# Setting the minimum direct gap of Ta2O5 (Cmmm) by adjusting the biaxial strain in the (100) plane

I ask at which biaxial strain in the (100) plane the minimum direct gap of Ta2O5 (Cmmm) reaches 2.93 eV, within 0.01 eV, and answer this with rVV10 calculations in Quantum ESPRESSO 7.5. All structures were relaxed with HSE06 prior to the calculations reported here. I could only run calculations at 0, +1.2, +2.4 and +3.6 %, so the answer is restricted to these settings.

The initial run at 0 % gives a value of 2.95 eV. My first result, obtained at one limit of the settings, exceeded the target. With only one direction left to explore, I ran +2.4 % next and obtained 2.83 eV. With the target bracketed by 0 % and +2.4 %, I try +1.2 %, which lies between the two, and find 2.90 eV. I end this search without a suitable setting. The target of 2.93 eV falls between the results of the neighbouring settings 0 % and +1.2 %, and both lie outside the tolerance. The better of them is 0 %, giving 2.95 eV. A straight-line estimate between them puts the target near +0.5 %.